**A search of bismuth-doped crystals for a specified substitution energy**

From 13 bismuth-doped crystals, a crystal is to be identified whose substitution energy is 1.93 eV, within 0.10 eV. The substitution energy is obtained one candidate at a time from PBE calculations in the unnamed code.

The values of change in volume per atom from earlier calculations are collected in the following table.

| candidate | crystal structure | defect | change in volume (%) |
|---|---|---|---|
| Zn3SeS2 | P3m1 | Bi-doped, cell of 48 atoms | 1.31 |
| CoSi2 | fluorite | Bi-doped, cell of 24 atoms | 5.12 |
| MnCdTe2 | Cmmm | Bi-doped, cell of 32 atoms | 0.33 |
| Cd5Hg2Te6Se | Imm2 | Bi-doped, cell of 28 atoms | 0.52 |
| HfTiNi2Sn2 | Pmn2_1 | Bi-doped, cell of 24 atoms | 0.79 |
| SrSnB2O6 | R-3 | Bi-doped, cell of 40 atoms | 2.71 |
| WSiC2 | P6_3mc | Bi-doped, cell of 32 atoms | 3.73 |
| Cu3AuSn4 | P2/m | Bi-doped, cell of 32 atoms | 1.05 |
| SiGe6 | R-3m | Bi-doped, cell of 42 atoms | 2.44 |
| Si4GeSn3 | Cm | Bi-doped, cell of 32 atoms | 2.43 |
| Ta3CN2 | Amm2 | Bi-doped, cell of 36 atoms | 3.25 |
| MnS | I-4m2 | Bi-doped, cell of 32 atoms | 2.58 |
| GeSnO4 | Cmmm | Bi-doped, cell of 24 atoms | 6.90 |

The choice is guided by earlier results for bismuth-doped crystals: where the change in volume per atom is larger, the substitution energy is mostly higher as well.

Starting with Bi-doped SiGe6, the calculated substitution energy is 1.20 eV. As the value falls short of the target, the next candidate should have a larger change in volume per atom. This is Bi-doped Ta3CN2, at 3.25 %, which gives 7.96 eV. A straight line through the last two results puts the target at a change in volume per atom of about 2.53 %. Of the crystals left, Bi-doped MnS comes nearest, with 2.58 %. It gives 2.14 eV. Since the required change in volume per atom should lie between 2.44 % and 2.58 %, as the results and the guiding rule indicate, and since no untried candidate has a change in volume per atom in that interval, the search closes without a result. The closest value found was Bi-doped MnS's, 2.14 eV.